Among 10 crystals that contain bromine, a crystal is sought whose maximum zone-centre phonon frequency without LO shift equals 235 cm⁻¹ to within 9 cm⁻¹. Candidates are calculated one after the other with PBEsol in VASP. For each candidate, the mean nearest-neighbour distance has been obtained in earlier calculations. These values are as follows.

```
candidate,mean nearest-neighbour distance (Å)
Tl3Br2Cl (P-6m2),3.2246
Cs2PdBr4 (P4/mmm),2.7823
Cs2LiBiBr6 (Fm-3m),2.9511
TlPbBr3 (cubic perovskite),3.1526
Rb2Li2Br2O (I4/mmm),2.5667
CsVBr3 (P6_3/mmc),2.8270
Li5BrCl4 (Immm),2.5223
Na4TlBrCl4 (R-3m),2.8685
Cs2SnBr4Cl2 (I4/mmm),2.8221
CuAgBrCl (P3m1),2.3812
```

For crystals that contain bromine, earlier results indicate that the maximum zone-centre phonon frequency without LO shift is mostly lower where the mean nearest-neighbour distance is larger. The choice of the next candidate follows this.

Starting with CsVBr3, the calculation gives a maximum zone-centre phonon frequency without LO shift of 291 cm⁻¹. Since the value is too high, a candidate with a larger mean nearest-neighbour distance follows, namely Cs2LiBiBr6 with 2.9511 Å. The calculation gives 205 cm⁻¹. A straight line through the last two results puts the target at a mean nearest-neighbour distance of about 2.9078 Å. Na4TlBrCl4 comes nearest among those left, at 2.8685 Å. It gives 236 cm⁻¹. This crystal is therefore the one sought, and the search ends.